Finding a wanted mean nearest-neighbour distance among crystals that contain selenium

In this section I look among 10 crystals that contain selenium for one whose mean nearest-neighbour distance is 2.593 Å, to within 0.020 Å. Each candidate was calculated in turn with PBE+U, using VASP.

The candidates and their known mean atomic masses are as follows.

| candidate | structure | mean atomic mass (u) |
|---|---|---|
| Zn4TeSe3 | R3m | 78 |
| Zn5PbTe3Se3 | P3m1 | 96 |
| ZnPbSeS | P3m1 | 96 |
| Zn5HgTe3Se3 | P3m1 | 96 |
| InCuSeS | Cc | 72 |
| MgPb2SeS2 | P3m1 | 97 |
| CuSe | P4_2/mmc | 71 |
| MgMnSe2 | P-4m2 | 59 |
| ZnSe | zinc blende | 72 |
| HgPb2SeS2 | P3m1 | 126 |

To choose among the candidates, I rely on a trend seen in earlier results for crystals that contain selenium: where the mean atomic mass is higher, the mean nearest-neighbour distance is mostly larger as well.

I began with InCuSeS, for which the mean nearest-neighbour distance comes out as 2.413 Å. As the value is too low, I went on to Zn5PbTe3Se3, whose mean atomic mass of 96 u is higher. The calculation gives 2.584 Å. With 2.584 Å, Zn5PbTe3Se3 lies within the tolerance of the target, and the search ends after two runs.